To settle which biaxial strain in the (0001) plane yields a density of 9.11 g/cm³ for PdPt3Se8 (R-3), within 0.01 g/cm³, a series of r2SCAN calculations was run in the unnamed code. Because runs can only be performed at 0, +0.8, +1.6 and +2.4 %, the question comes down to choosing among these settings.

Starting at 0 %, the calculation returns 9.25 g/cm³. It is known that stretching a crystal usually lowers its density. Since the value found so far is too high, the search shifts accordingly to +0.8 %, where the result is 9.19 g/cm³. A straight line through the last two runs reaches the target at about +1.87 %. The nearest available setting is +1.6 %, which gives 9.13 g/cm³. The direction was right and the distance too short. Going on to +2.4 % gives 9.07 g/cm³. No available setting delivers the target of 9.11 g/cm³ within the tolerance. It lies between the results of the neighbouring settings +1.6 % and +2.4 %, of which +1.6 % is closer at 9.13 g/cm³. Drawing a straight line between those two results suggests the target would be met at around +1.87 %.

The following table brings all of the runs together, keeping the order in which they were done.

```
strain (%)  density (g/cm³)
0                      9.25
0.8                    9.19
1.6                    9.13
2.4                    9.07
```